This section seeks the biaxial strain in the (001) plane that brings the minimum direct gap of Na2TaNbO6 (P4/mmm) to 2.08 eV within 0.01 eV, using a series of optB88-vdW calculations in CP2K 2026.2. The crystal structures had been relaxed beforehand with PBEsol. The set of settings at which calculations were possible is limited to -4.5, -3, -1.5 and 0 %.

Calculated at -3 %, the value is 2.17 eV. The result exceeds the target, but one run alone does not show which way to move. A second run at 0 % gives 2.04 eV.

A linear estimate from the last two runs places the target near -0.9 %. The closest setting that can be used is -1.5 %, and there the value is 2.10 eV. Between the adjacent settings -1.5 % and 0 % the result passes the target of 2.08 eV, but neither lies within the tolerance. The nearest result is that of -1.5 %, namely 2.10 eV. By linear interpolation, the target would be reached at about -1.0 %.